Which of 13 crystals that contain fluorine comes to a band gap of 6.25 eV, give or take 0.30 eV? To find out, HSE06@PBE calculations in GPAW are run for one candidate at a time. The geometries are taken from an earlier relaxation carried out with r2SCAN. What is known beforehand is the mean atomic mass of each candidate, as given below.

| candidate | mean atomic mass (u) |
|---|---|
| LaTeF (P6_3mc) | 95.17 |
| Cd4CF4 (I4/mmm) | 59.74 |
| ZnPbF4 (Cmc2_1) | 58.10 |
| AgHF2 (R-3m) | 36.72 |
| TlAsF6 (R-3) | 49.16 |
| CsCdCO3F (P-6m2) | 46.33 |
| BiOF (Pbcm) | 81.33 |
| CsSnF3 (R3c) | 61.72 |
| NaGaF4 (Cmcm) | 28.12 |
| Rb2HgF4 (I4/mmm) | 63.93 |
| KMgF3 (cubic perovskite) | 24.08 |
| MgF2 (Pa-3) | 20.77 |
| RbF (rock salt) | 52.23 |

For crystals that contain fluorine, earlier calculations indicate that where the mean atomic mass is higher, the band gap is mostly smaller. This trend steers the search.

The calculation for CsSnF3, the first candidate, yields a band gap of 4.69 eV. Since the result lies below the target, the next candidate should have a lower mean atomic mass. The crystal TlAsF6, with 49.16 u, gives 6.21 eV. The value is close enough to the target of 6.25 eV, so the search ends with this crystal.